Among 8 crystals of space group Pm-3, one with a formation energy of -0.30 eV/atom, within 0.02 eV/atom, was sought. Each candidate was calculated in turn with PBEsol in ABINIT. The candidates, with their mean atomic mass as already known:

\begin{tabular}{lr}
\hline
candidate & mean atomic mass (u) \\
\hline
CoCuMo6 & 87.3 \\
Nb6AlP & 76.9 \\
Nb6AlSb & 88.3 \\
AlPtMo6 & 99.7 \\
Nb6AlAs & 82.4 \\
Nb6CoCu & 85.0 \\
Nb6AlBi & 99.2 \\
CoCuW6 & 153.2 \\
\hline
\end{tabular}

Previous results for crystals of space group Pm-3 indicated that the formation energy mostly rose with the mean atomic mass, those with a higher mean atomic mass having a higher formation energy. The search followed this.

For CoCuW6, the first candidate, the formation energy came out as 0.21 eV/atom.

Too high, so the search moved to a lower mean atomic mass, choosing Nb6AlSb at 88.3 u. It gave -0.25 eV/atom.

A linear estimate from the last two results pointed to a mean atomic mass of about 81.2 u. The nearest remaining candidate was Nb6AlAs (82.4 u), which gave -0.31 eV/atom.

Its result matched -0.30 eV/atom within the tolerance, which made it the crystal looked for.